Wanted is the pressure at which the lattice parameter a of Mo2PS2 (R-3m) comes to 3.107 Å, give or take 0.002 Å. The answer comes from calculations with PBE+D3(BJ) in VASP. Results can be obtained at 0, 1.5, 3, 4.5 and 6 GPa only.

The search starts at 6 GPa. The result is 3.079 Å.

So far the value is too low. It is known that pressure usually shortens the lattice parameters. This points to 4.5 GPa as the next setting. The result is 3.090 Å.

A linear estimate from the last two runs puts the target at about 2.2 GPa. The closest setting on offer is 1.5 GPa. It gives 3.112 Å.

The target is bracketed by the runs at 1.5 GPa and 4.5 GPa. A run in between, at 3 GPa, gives 3.100 Å.

The results for 1.5 GPa and 3 GPa lie on either side of 3.107 Å. These are neighbouring settings. Neither falls within the tolerance. The closer result comes from 1.5 GPa: 3.112 Å. A straight line between them would reach 3.107 Å near 2.1 GPa.